### Finding a crystal with a set gap between filled and empty levels among tellurium-doped crystals

This search covers 15 tellurium-doped crystals and looks for a gap between filled and empty levels of 0.718 eV within 0.030 eV, using rev-vdW-DF2 as implemented in VASP 6.6.1 for one candidate after another. For each candidate, the change in volume per atom is known from earlier calculations and is given in the following table.

```
candidate,crystal structure,defect,change in volume (%)
Sn2SeS3,P3m1,"Te-doped, cell of 36 atoms",1.95
WMoSe3S,P3m1,"Te-doped, cell of 24 atoms",1.63
Hf2Se3S,Pm,"Te-doped, cell of 24 atoms",1.80
Ga3InS4,P3m1,"Te-doped, cell of 32 atoms",3.07
HfS2,CdI2 type,"Te-doped, cell of 27 atoms",3.14
TiS3,P2_1/m,"Te-doped, cell of 32 atoms",2.16
Ga3InSe4,P3m1,"Te-doped, cell of 32 atoms",1.47
GeSnSe2,Pmn2_1,"Te-doped, cell of 32 atoms",1.36
InSe,P6_3/mmc,"Te-doped, cell of 32 atoms",0.49
SbI3,R-3,"Te-doped, cell of 32 atoms",-1.01
ZrSe2,CdI2 type,"Te-doped, cell of 27 atoms",1.35
MoSeS,P-3m1,"Te-doped, cell of 36 atoms",1.11
W3MoSe8,P-6m2,"Te-doped, cell of 36 atoms",1.04
PbSe,Cmcm,"Te-doped, cell of 24 atoms",1.53
InI,Cmcm,"Te-doped, cell of 24 atoms",-3.37
```

Earlier results for tellurium-doped crystals show that those with a larger change in volume per atom mostly have a larger gap between filled and empty levels. We use this to guide the choice among the candidates. Our first calculation is for Te-doped SbI3: 0.135 eV. Since we fell short, we look for a larger change in volume per atom. Te-doped TiS3, at 2.16 %, gives 0.294 eV. The result is below the target. We move to a larger change in volume per atom and pick Te-doped HfS2 (3.14 %), which gives 0.721 eV. The result lies within the tolerance, so this crystal is the one we wanted.